Screening crystals of three elements by volume per atom

We searched 12 crystals of three elements for one with a volume per atom of 16.411 Å³, within 0.400 Å³, computing the volume per atom of each candidate in turn with PET-OMat-S in UPET. The candidates and their known mean atomic mass are as follows.

| candidate | mean atomic mass (u) |
|---|---|
| Ti3MoN2 (Imm2) | 45 |
| YIn3C3 (P6_3/mmc) | 67 |
| Fe7Co6Ni (P2/m) | 57 |
| KCoO2 (I-42d) | 33 |
| LaCu3Sn2 (P6/mmm) | 94 |
| MoSe2O9 (P-3m1) | 33 |
| In2Cu3Ag3 (Pmm2) | 93 |
| Al3CoRu2 (P-3m1) | 57 |
| Zr2TeSe (Amm2) | 97 |
| LuNi2Ge2 (I4/mmm) | 88 |
| LuNiSb (half-Heusler) | 118 |
| SiGeSn (Imma) | 73 |

The choice is guided by earlier results for crystals of three elements, in which a higher mean atomic mass mostly came with a larger volume per atom.

1. For Al3CoRu2, the first candidate, the volume per atom is 12.981 Å³.
2. The result is under the target, so the next choice was SiGeSn, with its higher mean atomic mass of 73 u. It gives 26.472 Å³.
3. The result exceeds the target, so the next choice was YIn3C3, with its lower mean atomic mass of 67 u. It gives 16.642 Å³.

The result falls within the tolerance, so this is the crystal the search was looking for.